Which of 9 crystals of space group P2_1 has an effective electron mass of 1.03 mₑ, within 0.07 mₑ? We calculate the effective electron mass one candidate at a time with PBE in CP2K 2026.2.

Earlier work has given us the minimum direct gap for all candidates, shown in the following table.

```
candidate   minimum direct gap (eV)
SnCO4                           1.9
NbAlO4                          3.4
LuNbO4                          2.9
SiPbO4                          0.9
YAlInN3                         2.2
LuTaO4                          3.4
Ba2Al4AsP3                      1.1
ZrHfO4                          3.7
Ca2YInTe5                       0.9
```

In earlier results for crystals of space group P2_1, minimum direct gap and effective electron mass mostly rise together: a larger minimum direct gap tends to mean a larger effective electron mass.

For Ca2YInTe5, the first candidate, we obtain 0.28 mₑ. The value falls short, so we look for a larger minimum direct gap. YAlInN3 has 2.2 eV and gives 0.39 mₑ. Since the result is below the target, we pick a crystal with a larger minimum direct gap, namely NbAlO4 (3.4 eV). It gives 3.12 mₑ. The last two results, joined by a straight line, call for a minimum direct gap of about 2.5 eV. We take LuNbO4, the nearest remaining match at 2.9 eV, and get 2.02 mₑ. This search ends without a hit. The guiding rule, together with the four runs made, suggests a minimum direct gap somewhere from 2.2 eV to 2.9 eV, yet every candidate left to try sits outside that range. The nearest value came from YAlInN3, at 0.39 mₑ.